We look for a crystal with a minimum direct gap of 3.467 eV, give or take 0.100 eV, among 9 crystals of two elements. The calculations use PBE in Elk 10.4.9 and are done for one candidate at a time. The crystal structures used here had been relaxed beforehand with PBEsol.

The following table gives the known mean atomic mass of each candidate.

| candidate | mean atomic mass (u) |
|---|---|
| SiSn (P6_3mc) | 73.4 |
| SrSe (rock salt) | 83.3 |
| Rb2O (antifluorite) | 62.3 |
| SnC (P6_3mc) | 65.4 |
| AlP (wurtzite) | 29.0 |
| BP (wurtzite) | 20.9 |
| Y2O3 (R-3c) | 45.2 |
| GaP (wurtzite) | 50.3 |
| MgO (wurtzite) | 20.2 |

We can be guided by a trend seen before in crystals of two elements: those with a higher mean atomic mass mostly have a smaller minimum direct gap.

1. The first candidate is SnC, and its minimum direct gap comes out as 0.919 eV.
2. Since the value is too low, we look for a lower mean atomic mass. BP, at 20.9 u, gives 2.747 eV.
3. The value falls short, which points to a crystal with a lower mean atomic mass. For MgO (mean atomic mass 20.2 u) the calculation yields 3.502 eV.

Since this crystal meets the target, the search is finished after three runs.